### The transverse speed of sound of crystals of two elements and the search for a target value

This section describes a search among 13 crystals of two elements for a transverse speed of sound of 2.091 km/s, allowing 0.090 km/s. Candidates are calculated one at a time with PET-OMat-S in UPET 0.3.1.

The table below lists the volume per atom of each candidate, as known from earlier calculations.

```
candidate           volume per atom (Å³)
ThBi2 (P4/nmm)                     32.55
GaIn3 (Cmmm)                       25.28
ReW3 (Immm)                        15.90
CoRu4 (P-3m1)                      13.30
TiAs (rock salt)                   17.51
Cr2Te3 (R-3)                       25.34
Hf3As4 (I-43d)                     19.30
Pt3Ru (Cu3Au type)                 15.16
CoCu (P4/nmm)                      11.34
Co3Re (Imm2)                       11.68
NiRu3 (P-6m2)                      13.17
Si5Pb (P3m1)                       23.35
Cd3Ni (Cu3Au type)                 18.20
```

For crystals of two elements, earlier results indicate that the transverse speed of sound is mostly lower where the volume per atom is larger. The choice of candidates follows this trend.

The first candidate is NiRu3. Its transverse speed of sound is 3.470 km/s. Too high. Following the rule of thumb, we move to a larger volume per atom and calculate Si5Pb (23.35 Å³), which gives 2.942 km/s. To bring the value down, the next candidate is ThBi2, with a larger volume per atom, namely 32.55 Å³. Its result is 1.481 km/s. The result lies below the target, and we therefore turn to a crystal with a smaller volume per atom: Cr2Te3, whose volume per atom is 25.34 Å³. It gives 2.034 km/s. After four runs, Cr2Te3 gives 2.034 km/s, close enough to 2.091 km/s to end the search.